Determination of the biaxial strain in the (0001) plane that yields a target effective hole mass in W3MoS8 (P-6m2)

Calculations with GFN1-xTB in tblite are used to find the biaxial strain in the (0001) plane at which the effective hole mass of W3MoS8 (P-6m2) is 0.629 mₑ, within 0.007 mₑ. Only the settings -1.2, 0, +1.2 and +2.4 % are accessible to the calculations.

The initial run is made at -1.2 % and yields 0.761 mₑ. The search began at an extreme of the available settings. The value obtained there was too high, which leaves only settings on one side. Of these, +1.2 % is taken next and gives 0.662 mₑ. From a linear estimate based on the last two runs, the target lies at about +2.0 %. The next run is therefore made at +2.4 %, the nearest available setting, and gives 0.631 mₑ. This value meets the target of 0.629 mₑ within the tolerance, and no further run is needed.